The minimum direct gap is to be 0.973 eV, within 0.080 eV, for one of 14 crystals of space group R3m. Candidates are calculated singly with PBEsol, using Quantum ESPRESSO.

We begin with the formation energy of each candidate, known from earlier calculations.

| candidate | formation energy (eV/atom) |
|---|---|
| NaPTeSe | -0.3236 |
| AlIn4AsP4 | -0.2545 |
| Zr2AuIrSn2 | -0.7730 |
| Mg2BeCd4Se7 | -0.7243 |
| Ti4NiPt3Ge4 | -0.8407 |
| AlGa3TlP5 | -0.2819 |
| ScAgPt3O8 | -1.0555 |
| MgScGa3CdO8 | -2.2294 |
| BeHgS2 | -0.5042 |
| AlInTeC | 0.2616 |
| MgZn3Se2S2 | -0.8780 |
| CaTiO3 | -3.2139 |
| Ag2IBr | -0.3610 |
| ZnSiCS | -0.1939 |

We are guided by earlier results for crystals of space group R3m: where the formation energy is higher, the minimum direct gap is mostly smaller.

The calculation for Ag2IBr, taken first, gives 0.884 eV. Too low, so Mg2BeCd4Se7 is tried next, with its lower formation energy of -0.7243 eV/atom. Result: 0.938 eV. This is the crystal we were looking for, so the search ends here.